For GaAs (zinc blende), the share of Ga replaced by Al is sought at which the volume per atom equals 22.841 Å³ to within 0.004 Å³. The runs use PET-MAD-S 1.6 in UPET. Calculations can be done at 0, 25, 50, 75 and 100 % and at no other setting.

A first calculation at 50 % yields 22.885 Å³. Too high as it stands, the result leaves the direction open, so a second run is made at 0 %, giving 22.827 Å³.

The target lies between the results at 0 % and 50 %, so the next run is at 25 %, between them. It gives 22.838 Å³. The result lies close enough to 22.841 Å³, so the search stops after three runs.